We search for the biaxial strain in the plane normal to [001] that brings the shortest interatomic distance of SnSe2 (CdI2 type) to 2.720 Å within 0.002 Å, using PBE+D3(BJ) in the unnamed code. The available runs cover -3, -1, -0.5, 0, +1.5 and +2 % and no settings in between.

At −0.5 %, the first run yields 2.725 Å. The current result is too high, and stretching a crystal usually moves its atoms apart. The search therefore tries −1 % next and obtains 2.720 Å. This is close enough to 2.720 Å to meet the tolerance, so no further runs follow.